At which strain along [0001] under uniaxial stress does the uniaxial stress of Zn4TeSeS2 (P3m1) come to -1.041 GPa, within 0.200 GPa? This is answered with calculations in VASP 6.6.1, using r2SCAN. Runs can be carried out at -2, -1, +1 and +2 % and at no other settings.

The first setting tried is +2 %. The calculation gives 2.277 GPa.

The last value was too high. It is known that more stretching needs more tensile stress. We therefore try +1 %. With this setting the result is 1.140 GPa.

A straight line through the last two runs reaches the target at about -0.9 %. The nearest available setting is -1 %. It gives -1.138 GPa.

This is within the tolerance of the target. The search stops here.